Among 11 crystals that contain molybdenum, a crystal with a formation energy of -0.2433 eV/atom (tolerance 0.0300 eV/atom) is sought. Each candidate is calculated separately with AM05 in Quantum ESPRESSO.

The mean nearest-neighbour distance of each candidate, known from earlier calculations, is listed below.

| candidate | mean nearest-neighbour distance (Å) |
|---|---|
| AlMo3 (Pm-3n) | 2.53 |
| TaMoAsC (P3m1) | 2.31 |
| TaMoCO (P3m1) | 2.16 |
| NbWMo2 (P4/mmm) | 2.74 |
| NbMoCN (P3m1) | 2.19 |
| NbRuMo2 (P4/mmm) | 2.71 |
| ZrMoCN (P4/mmm) | 2.20 |
| Nb3MoN4 (P-6m2) | 2.17 |
| NbVMo2 (P4/mmm) | 2.70 |
| TaMoCN (P3m1) | 2.18 |
| TaMoCS (P3m1) | 2.28 |

For crystals that contain molybdenum, earlier results indicate that mean nearest-neighbour distance and formation energy mostly rise together: a larger mean nearest-neighbour distance goes with a higher formation energy. This relation is used to select candidates.

1. Run 1, NbRuMo2: 0.0568 eV/atom.
2. Above target. Selecting a smaller mean nearest-neighbour distance: AlMo3, mean nearest-neighbour distance 2.53 Å, result -0.2436 eV/atom.

The result agrees with the target of -0.2433 eV/atom within the tolerance. This crystal is therefore the one sought, found after two runs.